At which biaxial strain in the (001) plane does the density of SiGeN2O (Cm) reach 3.867 g/cm³, within 0.010 g/cm³? Calculations with PBEsol in Quantum ESPRESSO answer this. Calculations can be done at -3.6, -2.4, -1.2 and 0 % and at no other setting.

Starting at 0 %, the result is 3.723 g/cm³. It is known that stretching a crystal usually lowers its density. With the current value too low, the search continues at −2.4 %, which yields 3.860 g/cm³. This is within the tolerance, and the search ends.